Which of 12 crystals with the half-Heusler structure has an elastic constant C44 of 30.41 GPa, within 3.00 GPa? We calculate the elastic constant C44 for one candidate at a time, with PET-OMat-S in UPET. Earlier calculations give the formation energy of each candidate. The table below lists them.

| candidate | formation energy (eV/atom) |
|---|---|
| TaIrGe | −0.5800 |
| BaSrSn | −0.5805 |
| NiCuPt | 0.3703 |
| TbNiSb | −0.8997 |
| CuAgSn | 0.0371 |
| HfPtGe | −0.9713 |
| TaIrSn | −0.5031 |
| PtIrSi | −0.6736 |
| MgAuSn | −0.4430 |
| HfNiSn | −0.6340 |
| LiCdN | −0.0006 |
| TaIrSi | −0.7138 |

Earlier results for crystals with the half-Heusler structure show a pattern. Those with a higher formation energy mostly have a lower elastic constant C44. We use this to choose the next candidate.

The search begins with TaIrGe, which gives 69.13 GPa. The value is above the target. Next comes LiCdN, whose formation energy is higher at −0.0006 eV/atom. The result is 5.68 GPa. The value is below the target. Next comes MgAuSn, whose formation energy is lower at −0.4430 eV/atom. The result is 12.17 GPa. The result is too low. A crystal with a lower formation energy should help. We choose TaIrSn, at −0.5031 eV/atom, and get 68.28 GPa. The search ends here without a match. From the results so far and the rule behind the search, the wanted crystal should have a formation energy between −0.5031 eV/atom and −0.4430 eV/atom. No untried candidate falls in that range. The closest result was that of MgAuSn, at 12.17 GPa.